**Selection of crystals with the wurtzite structure by maximum zone-centre phonon frequency without LO shift**

This memo describes a search among 10 crystals with the wurtzite structure for one with a maximum zone-centre phonon frequency without LO shift of 218 cm⁻¹, within 20 cm⁻¹. Candidates are calculated one by one with CHGNet 0.3.0 in the chgnet package.

The following table summarises the volume per atom of the candidates, taken from earlier calculations.

```
candidate	volume per atom (Å³)
SiC	10.51
GaP	20.82
CuH	8.06
LiF	10.60
ZnO	12.40
InAs	29.73
SiSn	27.76
ZnS	20.28
LiCl	21.57
CdS	26.23
```

Previous results for crystals with the wurtzite structure suggest that a larger volume per atom is mostly accompanied by a lower maximum zone-centre phonon frequency without LO shift. The next candidate is chosen on this basis.

The first candidate is ZnS, whose maximum zone-centre phonon frequency without LO shift comes out as 250 cm⁻¹.

To lower the result, the next crystal has a larger volume per atom: GaP, at 20.82 Å³. Its calculation gives 229 cm⁻¹.

This is the crystal that was sought, and the search ends.